### Finding a target ionisation energy among films with (010) faces that contain phosphorus

The task: find, among 15 films with (010) faces that contain phosphorus, a crystal whose ionisation energy is 5.19 eV, within 0.05 eV. Each candidate gets its own PBEsol calculation in the unnamed plane-wave code.

The table lists the mean nearest-neighbour distance of every candidate, taken from earlier calculations.

```
candidate	crystal structure	film	mean nearest-neighbour distance (Å)
ZnSnAsP(010)	Cc	8.1 Å	2.405
AlGa2In3As3P3(010)	Cm	18.3 Å	2.445
CdPbAsP(010)	Cc	4.3 Å	2.539
AlGa3PN3(010)	Cm	6.7 Å	1.921
AlGa3As2P2(010)	Cm	5.9 Å	2.369
AlIn4Sb2P3(010)	R3m	6.4 Å	2.537
Sr2ZnBiP(010)	P2_1/m	4.5 Å	2.543
Al3SbAsP(010)	Cm	8.2 Å	2.413
AlGa4InAs2P4(010)	Cm	11.9 Å	2.376
GaAlP2(010)	Pmc2_1	13.3 Å	2.332
SrCaZn4P4(010)	C2/m	6.0 Å	2.476
GaInAsP(010)	Cm	4.1 Å	2.384
AlIn2SbP2(010)	Imm2	10.6 Å	2.517
AlInP2(010)	Pmc2_1	13.8 Å	2.410
In5Sb2AsP2(010)	Cm	4.4 Å	2.567
```

Earlier results on films with (010) faces that contain phosphorus point to a trend: where the mean nearest-neighbour distance is larger, the ionisation energy is mostly lower. This trend guides the choice.

Our first choice, AlGa3As2P2(010), yields 5.29 eV. The value is too high. Next comes ZnSnAsP(010), whose mean nearest-neighbour distance of 2.405 Å is larger, and it gives 5.02 eV. Since the value lies below the target, we move to a smaller mean nearest-neighbour distance and take AlGa4InAs2P4(010), at 2.376 Å. It yields 5.22 eV. The result lies within the tolerance of the target, which makes this the crystal we seek.